We want the phonon-limited resistivity at 300 K of Pd (fcc) to come to 8.08 μΩ cm, give or take 0.07 μΩ cm, and we look for the pressure that does this. Each run is a PBEsol calculation in the unnamed code. Keep in mind that runs are possible only at 0, 2, 4, 6 and 8 GPa.

We start at 0 GPa and obtain 8.26 μΩ cm.
With the first run at one end of the range giving too high a value, the search can only continue toward the other end. The next step is 2 GPa, which yields 7.92 μΩ cm.
No available setting meets the target. The neighbouring settings 0 GPa and 2 GPa bracket 8.08 μΩ cm, yet neither result is within the tolerance. We keep 2 GPa as the closest, with 7.92 μΩ cm, and note that a straight line between the two results crosses 8.08 μΩ cm at about 1.1 GPa.